### Choice of the strain along [100] under uniaxial stress for a prescribed volume per atom of Co3Ni4Cu (P4mm)

Calculations with PET-OMat-S (UPET) are used to find the strain along [100] under uniaxial stress that brings the volume per atom of Co3Ni4Cu (P4mm) to 10.960 Å³, within 0.009 Å³. Calculations are available only at the following settings: -2, -1, 0, +1 and +2 %.

An initial run at 0 % gives 10.917 Å³. The result so far is too low. Given that stretching a crystal usually gives it more volume, +2 % is chosen next and yields 11.006 Å³.

A linear fit to the two most recent results places the target near +1.0 %. At +1 %, the nearest setting available, the result is 10.963 Å³. As this is within tolerance of the target value, no further runs are needed.

For reference, the full set of runs is tabulated below in order of execution.

```
strain (%)  volume per atom (Å³)
0                         10.917
2                         11.006
1                         10.963
```